Among 12 crystals of three elements, one with a minimum direct gap of 1.896 eV within 0.100 eV is sought. Each candidate is calculated separately using PBE+D3(BJ) in VASP.

The table lists the mean atomic mass of the candidates, which is already available.

| candidate | structure | mean atomic mass (u) |
|---|---|---|
| ZnSn3O4 | Amm2 | 60.7 |
| MgB2H8 | P-3m1 | 4.9 |
| Si3Ge3N8 | R-3m | 29.6 |
| Mg3H4Se5 | P-3m1 | 39.3 |
| MgGeO2 | Amm2 | 32.2 |
| AlBiS3 | P3m1 | 66.4 |
| Hf3Se2S4 | P-1 | 91.3 |
| ScH3O3 | P2_1/c | 13.7 |
| HfNCl | Pmmn | 76.0 |
| CdSnO2 | P4/nmm | 65.8 |
| ZnCdSe2 | R3m | 83.9 |
| Ag2ICl | P4mm | 94.5 |

Earlier results for crystals of three elements show that those with a higher mean atomic mass mostly have a smaller minimum direct gap. This was used to guide the choice.

The first calculation is for Ag2ICl and gives 1.342 eV. Since the value is too low, the next candidate should have a lower mean atomic mass. ZnCdSe2 (83.9 u) is chosen and gives 0.687 eV. The result for ZnCdSe2 moved away from the target, against the rule of thumb. The mean atomic mass therefore does not determine the result alone. Since the value is too low, the next candidate should have a lower mean atomic mass. ZnSn3O4 (60.7 u) is chosen and gives 1.929 eV. With this result the search is complete: this crystal is the one required.